**Finding the biaxial strain in the (001) plane that gives GaCuSeS (Cc) the right volume per atom**

The aim here is to find the biaxial strain in the (001) plane at which the volume per atom of GaCuSeS (Cc) reaches 20.742 Å³, within 0.020 Å³. Calculations with PBE in VASP provide the answer. Because runs can only be performed at -0.75, 0, +0.75 and +1.5 %, the question comes down to choosing among these settings.

Starting at 0 %, the calculation returns 20.862 Å³.

It is known that stretching a crystal usually gives it more volume. Since the value found so far is too high, the search shifts accordingly to -0.75 %, where the result is 20.729 Å³.

This is within the tolerance of the target value, so no further runs are needed.